**Screening of crystals that contain sulfur for elastic constant C33**

Which of 12 crystals that contain sulfur has an elastic constant C33 of 68 GPa, within 3 GPa? To answer this, the elastic constant C33 is calculated for one candidate at a time with PET-OMat-S in UPET 0.3.1.

Values of the volume per atom, taken from earlier calculations, are shown for every candidate in the table.

| candidate | volume per atom (Å³) |
|---|---|
| Zn2SnS3 (P-3m1) | 19.20 |
| Hg5Te2S3 (R3m) | 30.87 |
| Hg2TeS (R-3m) | 25.36 |
| Zn3Cd3TeSe3S2 (P31m) | 26.38 |
| PrMnSO2 (P4/mmm) | 15.14 |
| CdCu3S4 (P3m1) | 19.47 |
| LiCrSeS (R3m) | 17.23 |
| ZnS (P4_2/mnm) | 21.25 |
| Pb7Se3S4 (R-3m) | 28.30 |
| MgZn2HgS4 (P3m1) | 22.55 |
| MgSnPbS3 (P3m1) | 23.24 |
| Na6SiS (P-6m2) | 25.67 |

Earlier results for crystals that contain sulfur show that those with a larger volume per atom mostly have a lower elastic constant C33, and this guides the choice.

Calculation begins with CdCu3S4, which gives 123 GPa. The value is above the target. Moving to a larger volume per atom, the search turns to Hg2TeS (25.36 Å³), which gives 66 GPa. The result matches the target of 68 GPa within the tolerance, so this is the crystal that was looked for.